**What biaxial strain in the (0001) plane gives GeSb4Te7 (P-3m1) the mean nearest-neighbour distance we want?**

The question here is which biaxial strain in the (0001) plane brings the mean nearest-neighbour distance of GeSb4Te7 (P-3m1) to 3.086 Å, within 0.003 Å. We answer it with rVV10 calculations in VASP. Runs are possible at -2.4, -1.2, 0, +1.2 and +2.4 %, and at no other settings.

At 0 %, the first calculation comes out at 3.080 Å. With the current value too low, we can use a simple physical fact. Stretching a crystal usually moves its atoms apart. Following this, the search moves to +2.4 % and obtains 3.107 Å. The target lies between the results at 0 % and +2.4 %, so the next run is at +1.2 %, in between. It gives 3.093 Å. Neither 0 % nor +1.2 % works. These neighbouring settings give results on either side of the target of 3.086 Å, but both fall outside the tolerance. The best we can do is 0 %, which gives 3.080 Å, while a straight line between the two results crosses the target at about +0.6 %.